The biaxial strain in the (100) plane that gives Cs2SnICl5 (I4mm) a chosen minimum direct gap

This entry finds the biaxial strain in the (100) plane at which the minimum direct gap of Cs2SnICl5 (I4mm) reaches 1.642 eV, within 0.009 eV. Calculations with PBE in ABINIT 10.8.3 supply each value. Only the settings -1.5, 0, +1.5 and +3 % are available for this search.

The search begins at 0 %, which yields 1.619 eV. That falls short of the target. To learn which way to go, a second run at +1.5 % follows and returns 1.666 eV. Between the neighbouring settings 0 % and +1.5 % the result passes 1.642 eV, yet neither setting reaches the tolerance. The search reports 0 % as the closest, with 1.619 eV, and estimates from a straight line that the target lies at about +0.7 %.